Goal: the thickness of a film with (100) faces where Ti4CN (Cmmm)'s work function comes to 3.783 eV, within 0.008 eV. Calculations are done with r2SCAN in VASP. All structures had been relaxed with PBE first. That is a different method from the one used here. We can run the calculation at 3.5, 7.1, 10.6 and 14.1 Å only.

First run: 10.6 Å. Result: 3.630 eV.

Too low, and one run gives no direction. A second run follows at 3.5 Å. It gives 3.786 eV.

The result is close enough to 3.783 eV. The search ends after two runs.